### Search of crystals of three elements for a specified value of volume per atom

This section describes a search among 12 crystals of three elements for one whose volume per atom equals 14.2 Å³, within 0.4 Å³. Each candidate is calculated individually with PET-OMat-S in UPET.

The table below gives the known mean atomic mass of every candidate.

| candidate | mean atomic mass (u) |
|---|---|
| In5BiSb4 (Cm) | 127.0 |
| FePd6Sb (P4/mmm) | 102.0 |
| VFeO3 (R32) | 31.0 |
| CoOsSb4 (P2/m) | 122.7 |
| SnClF (P4/nmm) | 57.7 |
| LiRu3Si2 (P6/mmm) | 61.1 |
| CaCdO2 (P-3m1) | 46.1 |
| Zr3HfMn8 (P3m1) | 74.3 |
| GaCu2Ir (Heusler) | 97.3 |
| In2NiO4 (I4/mmm) | 50.3 |
| HfMoSi (Ima2) | 100.8 |
| Be4TeO7 (F-43m) | 23.0 |

In earlier results for crystals of three elements, those with a higher mean atomic mass have mostly shown a larger volume per atom. The search makes use of this relation when selecting candidates.

The first candidate is VFeO3, whose volume per atom comes out as 10.6 Å³. Since the result falls short of the target, the next candidate should have a higher mean atomic mass. In2NiO4, at 50.3 u, is selected and yields 11.9 Å³. On a linear estimate from the last two results, the target corresponds to a mean atomic mass of about 84.4 u. The candidate nearest to this is Zr3HfMn8, at 74.3 u, and the calculation gives 14.3 Å³. With this result the search is complete after three runs. The crystal matches 14.2 Å³ within the tolerance.